# Selecting from crystals that contain tin by effective hole mass

Among 10 crystals that contain tin, the search looks for an effective hole mass of 0.19 mₑ, within 0.04 mₑ. Each candidate receives its own calculation with r2SCAN in VASP 6.6.1. The geometries rest on a prior relaxation with rev-vdW-DF2, a different method from the one used for the values. For each candidate, the band gap is already known from earlier calculations:

```
candidate          band gap (eV)
CdSnS2 (R3m)               0.943
GeSnTeS (Pmc2_1)           0.341
Sn2SeS (Pmn2_1)            0.833
MgSn5O6 (P4mm)             0.760
SrSnO2 (P2_1/m)            1.979
Sn2Pb2Te3Se (Pm)           0.558
TiSn4Se2S8 (P3m1)          0.388
BaSnO2 (Pma2)              2.089
GeSnS2 (Pmc2_1)            1.123
GeSn7O8 (Cm)               1.587
```

The search relies on a trend from earlier results for crystals that contain tin: where the band gap is larger, the effective hole mass is mostly larger as well.

Starting with Sn2SeS, the search obtains 0.25 mₑ. That is too high, so the next candidate has a smaller band gap: MgSn5O6, with a band gap of 0.760 eV. It gives 1.21 mₑ. MgSn5O6 moves the result away from the target, which shows that the band gap alone does not decide the outcome. Since the value lies above the target, the search picks GeSnTeS, whose band gap of 0.341 eV is smaller. It gives 0.19 mₑ. With this match, the search concludes after three runs.